### Selection of a crystal with a given maximum zone-centre phonon frequency without LO shift from a set of crystals that contain sodium

Among 11 crystals that contain sodium, the one with a maximum zone-centre phonon frequency without LO shift of 353.24 cm⁻¹, within 20.00 cm⁻¹, is sought. The maximum zone-centre phonon frequency without LO shift is calculated for one candidate at a time with SevenNet-0 in SevenNet 0.13.0. For each candidate, the volume per atom has been obtained in earlier calculations. These values are collected in the table below.

```
candidate	volume per atom (Å³)
Na5Br4F (I4/mmm)	26.9
NaTi2BiO6 (I-42m)	11.7
NaCu3O2 (R-3m)	14.7
Na2CuSbO4 (P-6m2)	14.3
NaLiTa2O6 (P4/mmm)	12.5
KNaTa2O6 (P4/mmm)	12.9
NaAlPt3 (P6/mmm)	17.5
NaLaSn2O6 (I-42m)	13.3
NaPb2S6I (Fm-3m)	24.9
NaCrTe2 (R-3m)	26.6
NaScF4 (R-3m)	12.7
```

Earlier results for crystals that contain sodium show that those with a larger volume per atom mostly have a lower maximum zone-centre phonon frequency without LO shift. This was used to guide the choice of candidates.

The first candidate is Na2CuSbO4, for which a maximum zone-centre phonon frequency without LO shift of 751.17 cm⁻¹ is obtained. A crystal with a larger volume per atom is required because the result lies above the target. NaPb2S6I, with a volume per atom of 24.9 Å³, is calculated next and gives 356.71 cm⁻¹. This is within the tolerance of the target, 353.24 cm⁻¹, and this crystal is therefore identified as the one sought. The search ended after two runs.